**Selecting one of the crystals of space group R-3m that contain nickel by its maximum atomic spin moment**

The aim is to find, among 12 crystals of space group R-3m that contain nickel, a crystal whose maximum atomic spin moment is 2.2 μB within 0.1 μB. Each candidate is calculated in turn with LDA in SIESTA. The structures were not relaxed with the method used here but with PBEsol. Previous calculations give the density of states near the Fermi level of all candidates. They are shown in the following table.

| candidate | DOS within 0.2 eV of the Fermi level (states/eV per atom) |
|---|---|
| Fe2Ni2Ir | 1.16 |
| Fe2CoNi2 | 1.41 |
| Fe3Ni | 1.10 |
| NiPt | 1.59 |
| NiPd | 1.65 |
| Fe2Ni2Pt | 0.84 |
| Co2Ni2Cu | 1.12 |
| CoNiW4 | 1.26 |
| CoNi | 1.09 |
| CoNiRu2 | 1.34 |
| Ni3Au | 1.58 |
| Fe2Ni2Ru | 1.21 |

For crystals of space group R-3m that contain nickel, earlier results link the density of states near the Fermi level to the maximum atomic spin moment. Those with a higher density of states near the Fermi level mostly have a smaller maximum atomic spin moment. The search makes use of this trend.

1. The search starts with CoNiW4, which gives 0.0 μB.
2. This result is too low, so the next candidate should have a lower density of states near the Fermi level. It is Fe2Ni2Pt, with a density of states near the Fermi level of 0.84 states/eV per atom, and gives 2.7 μB.
3. The result is above the target. A higher density of states near the Fermi level is chosen next: Fe3Ni, with 1.10 states/eV per atom, which gives 2.4 μB.
4. A linear estimate gives a density of states near the Fermi level of about 1.27 states/eV per atom. Among the remaining candidates, Fe2Ni2Ru comes closest at 1.21 states/eV per atom. It gives 2.0 μB.
5. A linear estimate from the last two results places the target near a density of states near the Fermi level of 1.16 states/eV per atom. The closest remaining candidate is Fe2Ni2Ir, at 1.16 states/eV per atom, which gives 2.2 μB.

This crystal is the one that was sought. Its value matches the target of 2.2 μB within the tolerance.